## On the biaxial strain in the (0001) plane needed for a given density in SiO2 (P3_121)

For SiO2 (P3_121), the aim is a density of 2.73 g/cm³, within 0.01 g/cm³, and the biaxial strain in the (0001) plane needed for it is sought through calculations with non-SCC DFTB in DFTB+. Runs could be performed at -2.4, -1.2, 0, +1.2 and +2.4 % and at no other settings.

To begin with, a run at 0 % gives 2.70 g/cm³. The value so far was too low. Since stretching a crystal usually lowers its density, the next run moved to -2.4 %, which gave 2.84 g/cm³.

The target lies between the results at -2.4 % and 0 %, so the next run is at -1.2 %, between the two. It gives 2.77 g/cm³. For the neighbouring settings -1.2 % and 0 %, the results fall on either side of 2.73 g/cm³ and both lie outside the tolerance. 0 % is the closer, with 2.70 g/cm³. A straight line between the two results meets the target at about -0.5 %.